**Selecting among crystals that contain vanadium a crystal with a prescribed bulk modulus**

Among 12 crystals that contain vanadium, one is sought whose bulk modulus equals 112.56 GPa within 7.00 GPa. The candidates are calculated one after the other with MACE-MPA-0 in MACE.

The table below lists the formation energy of each candidate, as obtained in earlier calculations.

| candidate | formation energy (eV/atom) |
|---|---|
| ScVSi2 (Pmma) | -0.4381 |
| TiTa2VC2 (P3m1) | -0.5902 |
| VCoNiRuSi8 (Cm) | -0.2960 |
| TiVSi (half-Heusler) | 0.3368 |
| V3Ge2Sn2C3 (P3m1) | 0.5096 |
| Ta2V2CN3 (P3m1) | -0.8917 |
| V6NiCu (Pm-3) | -0.0223 |
| VCo6Si6 (P6/mmm) | -0.4567 |
| V3WSi8 (Immm) | -0.4117 |
| V2ZnSe4 (spinel) | -0.6642 |
| VMoSi (half-Heusler) | 0.3007 |
| Ta5V3N8 (Amm2) | -1.0517 |

Among crystals that contain vanadium, the bulk modulus has in earlier results mostly fallen as the formation energy rises, and the search is guided accordingly.

1. The search begins with V3Ge2Sn2C3. Its bulk modulus is calculated to be 93.36 GPa.
2. The result lies below the target. The next choice is therefore TiVSi, whose formation energy of 0.3368 eV/atom is lower. Its result is 111.73 GPa.

The result matches the target of 112.56 GPa within the tolerance, so this crystal is the one looked for, found after two runs.